## On the biaxial strain in the (0001) plane required for a given volume per atom in GaCu6Bi (P-6m2)

At which biaxial strain in the (0001) plane does the volume per atom of GaCu6Bi (P-6m2) reach 14.59 Å³, within 0.01 Å³? This was determined by PET-OMat-S calculations in UPET 0.3.1. Results can be obtained at -1, -0.5, 0, +0.5 and +1 %, but not at intermediate or further settings.

Starting at 0 %, the calculation returns 14.46 Å³.

The result up to this point is too low. Given that stretching a crystal usually gives it more volume, the setting +1 % is taken next, and it gives 14.59 Å³. This value meets the target within the tolerance, and the search is therefore complete.